Mean nearest-neighbour distance of TiO2 (P4_2/mnm) as a function of strain along [001] under uniaxial stress

Question: at which strain along [001] under uniaxial stress does the mean nearest-neighbour distance of TiO2 (P4_2/mnm) reach 1.9797 Å, within 0.0010 Å? Answered by calculations with PBE in VASP 6.6.1. The admissible settings are -1.2, 0, +1.2 and +2.4 %, and no others.

At -1.2 %, the first run gives 1.9513 Å. It is known that stretching a crystal usually moves its atoms apart. With the value too low, the search moves to +1.2 %, which gives 1.9701 Å. Estimate (straight line, last two runs): +2.4 %. Available setting closest to it: +2.4 %, with 1.9800 Å. That meets the target of 1.9797 Å within the tolerance, so no further run is needed.